We look for the biaxial strain in the (111) plane at which CaO (rock salt) has a mean nearest-neighbour distance of 2.380 Å, within 0.002 Å. All runs use r2SCAN in the unnamed code. At present, runs can be done only at -1.6, -0.8, 0, +0.8 and +1.6 %.

Starting at +0.8 % gives 2.407 Å. So far the result is too high, and stretching a crystal usually moves its atoms apart. The search therefore moves to 0 %, giving 2.397 Å.

A straight line through the last two results meets the target at about -1.36 %, so we run at the nearest available setting, -1.6 %, and get 2.379 Å. This is close enough to the target, and the search ends after three runs.